At which share of As replaced by Sb does the density of Mg3As2 (Pn-3m) reach 3.451 g/cm³? We allow a tolerance of 0.020 g/cm³ and find the answer with PET-OMat-S calculations in UPET 0.3.1. To answer this, we work with a short list of settings: 0, 25, 50, 75 and 100 %. No other settings can be used for the runs.

Our first calculation is at 50 %, and the result is 3.364 g/cm³. We are too low so far. A single run does not show which way to go, so a second run at 25 % is needed. It gives 3.237 g/cm³.

A linear estimate from the last two runs puts the target at about 67 %. The nearest setting we can use is 75 %, which gives 3.455 g/cm³. This is close enough to the target of 3.451 g/cm³, so the search ends after three runs.